For MnGeO3 (R3c), we search for the pressure that yields a change in volume per atom of -3.432 % within 0.200 %, running r2SCAN calculations in VASP 6.6.1. We restrict the runs to 2.5, 5, 7.5 and 10 GPa, and no intermediate settings are computed.

A first run at 2.5 GPa returns -1.192 %. With the first run at the edge of the range and its value too high, every remaining candidate lies on one side. The search turns to 5 GPa and obtains -2.290 %. Drawing a straight line through the two latest results puts the target near 7.6 GPa. At 7.5 GPa, the closest setting on offer, the result is -3.404 %. This is within the tolerance of the target value, so the search ends.